**Worked example: searching crystals that contain oxygen for a given minimum direct gap**

Using ABINIT 10.8.3 and G0W0@PBE, the minimum direct gap of 12 crystals that contain oxygen is calculated candidate by candidate until one reaches 2.56 eV within 0.20 eV. Structural relaxation was not part of these runs: it had been done before with PBE+D3(BJ). For every candidate, the mean atomic mass is known in advance:

```
candidate	mean atomic mass (u)
AgIO4 (I-42m)	49.79
KLiH2O2 (C2)	13.34
KCuH2O2 (C2)	22.78
ZnO (rock salt)	40.69
WMoO4 (P-6m2)	57.30
LaIO (P4/nmm)	93.94
ZrO2 (CdI2 type)	41.07
CaH2O2 (P-3m1)	14.82
HgO (P3_221)	108.29
TiHgCl2O2 (Pmm2)	58.56
BiIO (P4/nmm)	117.29
TiCdCl2O2 (Pmm2)	43.86
```

Here we rely on earlier results for crystals that contain oxygen, in which a higher mean atomic mass mostly goes together with a smaller minimum direct gap.

To start, we take KCuH2O2, which gives 4.69 eV.

To bring the result down, the search picks a crystal with a higher mean atomic mass: TiHgCl2O2 (58.56 u). It gives 2.92 eV.

To bring the value down, LaIO is calculated (mean atomic mass 93.94 u, higher): 5.42 eV.

The value for LaIO went the wrong way, which shows that mean atomic mass alone does not decide the outcome. We go on. To bring the result down, the search picks a crystal with a higher mean atomic mass: BiIO (117.29 u). It gives 2.70 eV.

Since this crystal meets the target, the search is complete after four runs.